Among 13 films that contain indium, one is sought whose surface energy lies within 0.04 J/m² of 0.53 J/m². Each candidate is calculated in turn with PET-OMat-S in UPET 0.3.1. For each candidate, the mean nearest-neighbour distance is already available from previous calculations, as follows.

| candidate | crystal structure | film | mean nearest-neighbour distance (Å) |
|---|---|---|---|
| Ga2InAsP2(100) | Imm2 | 8.1 Å | 2.42 |
| InI(001) | Cmcm | 9.3 Å | 3.23 |
| Li2InNi(110) | F-43m | 6.5 Å | 2.59 |
| Sc4InN5(110) | I4/mmm | 4.5 Å | 2.16 |
| GaIn2As3(100) | Imm2 | 8.4 Å | 2.55 |
| ScInS2(11-20) | P6_3/mmc | 9.2 Å | 2.62 |
| GaInS3(010) | Cm | 5.8 Å | 2.28 |
| GaIn2As2P(11-20) | P3m1 | 4.2 Å | 2.48 |
| Sc2AlIn2N5(100) | C2/m | 4.6 Å | 2.09 |
| GaInSb2(11-20) | P3m1 | 4.5 Å | 2.69 |
| InN(10-10) | wurtzite | 12.4 Å | 2.14 |
| MgTiIn2N4(11-20) | P-6m2 | 8.8 Å | 2.03 |
| Al4InP5(11-20) | R3m | 3.9 Å | 2.33 |

The choice is guided by earlier results for films that contain indium: in most of them, a larger mean nearest-neighbour distance is accompanied by a lower surface energy.

1. The first candidate is InN(10-10), and its surface energy comes out at 1.19 J/m².
2. This is too high, so a crystal with a larger mean nearest-neighbour distance is taken next: GaIn2As3(100), with 2.55 Å. It gives 0.46 J/m².
3. Linear estimate from the last two results: a mean nearest-neighbour distance of about 2.51 Å. The closest candidate left is GaIn2As2P(11-20), at 2.48 Å, which gives 0.35 J/m².
4. Against the rule of thumb, GaIn2As2P(11-20) lies further from the target than before. The mean nearest-neighbour distance evidently does not decide the matter alone, and the search goes on. Since the value lies below the target, Al4InP5(11-20) is chosen for its smaller mean nearest-neighbour distance of 2.33 Å. Its result is 0.63 J/m².
5. The last two results, taken on a straight line, point to a mean nearest-neighbour distance of about 2.38 Å. The next candidate is therefore Ga2InAsP2(100) (2.42 Å), giving 0.57 J/m².

This is the crystal that was sought, and the search ends.